## Locating the strain along [001] under uniaxial stress at which SiO2 (I4_1/amd) reached the desired minimum direct gap

For SiO2 (I4_1/amd), the aim was to find the strain along [001] under uniaxial stress at which the minimum direct gap came to 10.07 eV, to within 0.02 eV. This was done by calculations with GLLB-SC, using GPAW 26.7.0. All structures used here had first been relaxed with PBEsol. Calculations could be performed at -2, -1, 0, +1 and +2 %, and at these settings alone.

The first run, at 0 %, gave 10.27 eV. As the result lay above the target and the direction was not yet known, a second run was made at -2 %. This gave 10.37 eV.

The last step had gone the wrong way, so the next run was made on the other side, at +1 %. It gave 10.17 eV. By a linear estimate through the last two points, the target lay at about +2.5 %. At +2 %, the nearest setting that could be used, the result was 10.06 eV. Since the value was within the tolerance, the search concluded, having required four runs in all.